**Progress on finding a wanted mean nearest-neighbour distance among crystals of space group P2/m that contain cadmium**

Among 15 crystals of space group P2/m that contain cadmium, we look for a mean nearest-neighbour distance of 2.7670 Å within 0.0400 Å, running PBEsol calculations in VASP 6.6.1 for one candidate at a time.

For every candidate, the mean atomic mass is known in advance. The table lists it.

| candidate | mean atomic mass (u) |
|---|---|
| CaTiCd4Sb4 | 102.5 |
| AlCd2AgO4 | 53.0 |
| GaCd2AgO4 | 58.3 |
| CaZrCd4Sb4 | 106.8 |
| CaHfCd4Sb4 | 115.5 |
| Cd2FeAgO4 | 56.6 |
| MgZn4CdO6 | 41.2 |
| Cd6TeSe2S3 | 88.0 |
| GaInCd4O6 | 60.8 |
| GaCdSe2Br | 84.0 |
| Cd4SiGeO8 | 48.5 |
| GaCd4CuO6 | 56.6 |
| Mg4ZnCdO6 | 30.9 |
| Mg3CdF8 | 28.1 |
| Cd8SeS7 | 75.2 |

The search relies on earlier results for crystals of space group P2/m that contain cadmium, in which a higher mean atomic mass mostly comes with a larger mean nearest-neighbour distance. Our first calculation, for GaCdSe2Br, yields a mean nearest-neighbour distance of 2.6009 Å. Too low. We therefore turn to CaTiCd4Sb4, whose mean atomic mass is higher at 102.5 u, and obtain 2.8926 Å. The linear estimate through the last two points is a mean atomic mass of 94.5 u. The nearest candidate still open is Cd6TeSe2S3, with 88.0 u. The result is 2.6780 Å. After three runs, the search stops here. The results point to a mean atomic mass between 88.0 u and 102.5 u for the wanted crystal, yet no untried candidate lies in that interval. The nearest value comes from Cd6TeSe2S3, with 2.6780 Å.